For SiO2 (P6_322), the pressure is varied until the minimum direct gap reaches 9.989 eV within 0.006 eV. Each run is a GLLB-SC calculation in GPAW. For the crystal structures, a prior relaxation with PBE was used. Results are available for 0, 2, 4, 6 and 8 GPa, and nowhere in between.

The first run, at 0 GPa, gives 9.883 eV.
A first run at the edge of the range gave a value that was too low. Because settings remain on one side only, 4 GPa is tried next. It gives 9.969 eV.
Still short of the target, though in the right direction. Going on to 6 GPa gives 9.989 eV.
Since this lies within the tolerance of the target, no further runs are needed.